Searching crystals of space group R-3c for a given density of states near the Fermi level

The candidates are 10 crystals of space group R-3c. The goal is a density of states near the Fermi level of 0.20 states/eV per atom, within 0.03 states/eV per atom. Each candidate is calculated separately with PBE in GPAW. Structure relaxation was done in a separate step with PBEsol. For all candidates, the mean atomic mass is known in advance. It is listed in the following table.

| candidate | mean atomic mass (u) |
|---|---|
| Ag2I3 | 119.29 |
| K2Br3 | 63.58 |
| NaMoO3 | 33.39 |
| WF3 | 60.21 |
| Au2I3 | 154.93 |
| YNiO3 | 39.12 |
| Zr3N2 | 60.34 |
| NiSbO3 | 45.69 |
| NiAsO3 | 36.32 |
| Li2I3 | 78.92 |

Earlier results for crystals of space group R-3c show that those with a higher mean atomic mass mostly have a higher density of states near the Fermi level. This guides the choice of candidates. The search begins with YNiO3, which gives a density of states near the Fermi level of 0.39 states/eV per atom. The value exceeds the target. A crystal with a lower mean atomic mass is chosen next: NaMoO3, at 33.39 u. It gives 0.22 states/eV per atom. The sought crystal has been found. No further candidates are checked.